### Finding the share of Se replaced by Te that gives Ga4Se3S (Cm) a chosen lattice parameter c

Our task is to find the share of Se replaced by Te at which Ga4Se3S (Cm) has a lattice parameter c of 6.549 Å, within 0.020 Å. Calculations with r2SCAN+D3(BJ)-ATM, run in the unnamed plane-wave code, will answer it. We can carry out runs at 0, 33.3, 66.7 and 100 % and at no other settings.

The search opens with a run at 0 %, which gives 6.430 Å.

Starting at an end of the range gave a value that was too low. That leaves a single direction to search in, and the next choice is 33.3 %. It yields 6.558 Å. The search is finished, since this value is close enough to 6.549 Å. It took two runs.